Which of 10 crystals that contain oxygen has a Debye temperature of 445.99 K, give or take 20.00 K? To answer this, we calculate the Debye temperature of one candidate after another, using r2SCAN in the unnamed code. For every candidate the volume per atom is known from earlier calculations, and the table below summarises these values.

\begin{tabular}{lr}
\hline
candidate & volume per atom (Å³) \\
\hline
AlRuO3 (cubic perovskite) & 9.863 \\
Ba2LiReO6 (Fm-3m) & 13.398 \\
Al3InO6 (R3) & 9.423 \\
MgZnO2 (P4/mmm) & 9.523 \\
ZnCd3O4 (P-43m) & 15.031 \\
LuScAlBiO6 (R3) & 12.143 \\
Li8SnO6 (P6\_3cm) & 9.821 \\
SiGeSnO6 (P1) & 14.354 \\
ZrHfGe2O8 (I-4) & 10.404 \\
AlInCu2O4 (P-3m1) & 11.752 \\
\hline
\end{tabular}

Among crystals that contain oxygen, earlier results show that the Debye temperature is mostly lower when the volume per atom is larger, which gives us a sensible order in which to test the candidates. The calculation for Li8SnO6, our first candidate, yields 602.02 K. The result lies above the target. Following the rule of thumb, we pick a crystal whose volume per atom is larger, namely LuScAlBiO6 (12.143 Å³), and obtain 453.32 K. This crystal is therefore the one we were looking for, and the search ends here.